At which pressure does the lattice parameter c of Ru (hcp) reach 4.2213 Å, within 0.0030 Å? This is determined here through PBEsol calculations in VASP. Calculations are available only at the following settings: 0, 4, 8, 12 and 16 GPa.

The first run, at 12 GPa, gives 4.2097 Å. At this stage the result is too low. It is known that pressure usually shortens the lattice parameters. The search therefore moves to 4 GPa, where the value is 4.2361 Å. On a linear estimate from the last two runs, about 8.5 GPa is required. The run at 8 GPa, closest to this, gives 4.2226 Å. The target is thereby reached within the tolerance, which ends the search after a total of three runs.